In this exercise, the refractive index of 9 crystals of two elements is calculated one at a time with r2SCAN in the unnamed plane-wave code until one comes within 0.02 of 1.41. The table below lists the band gap of every candidate, taken from earlier calculations.

| candidate | band gap (eV) |
|---|---|
| SiSe2 (P3_221) | 2.0 |
| CdS (wurtzite) | 1.6 |
| GeO2 (rutile) | 2.5 |
| SiS2 (P3_221) | 2.9 |
| SiC (zinc blende) | 1.7 |
| ZnTe (zinc blende) | 1.8 |
| AlN (wurtzite) | 4.9 |
| MgF2 (rutile) | 8.1 |
| CdS (zinc blende) | 1.5 |

In earlier results for crystals of two elements, crystals with a larger band gap mostly show a lower refractive index. That is the rule used here to select candidates.

We start with SiSe2. Its refractive index comes out as 2.59.

Since the result is too high, we pick a crystal with a larger band gap, namely MgF2 (8.1 eV), and get 1.40.

Here the search ends, since this is the crystal we wanted.